We want to find the pressure at which K2SrH2Br2 (P4/mmm) has a lattice parameter a of 4.42 Å, to within 0.02 Å. The calculations use PBE+D3(BJ) in VASP. In this set of calculations, runs are possible at 0, 2, 4 and 8 GPa and nowhere in between.

A first run at 2 GPa comes out at 4.53 Å.

The current value is too high. From physics, pressure usually shortens the lattice parameters, so the search moves on to 8 GPa. The result is 4.29 Å.

From a linear estimate, the target should lie near 4.8 GPa. The closest setting available is 4 GPa, giving 4.43 Å.

This lands close enough to 4.42 Å, and we stop.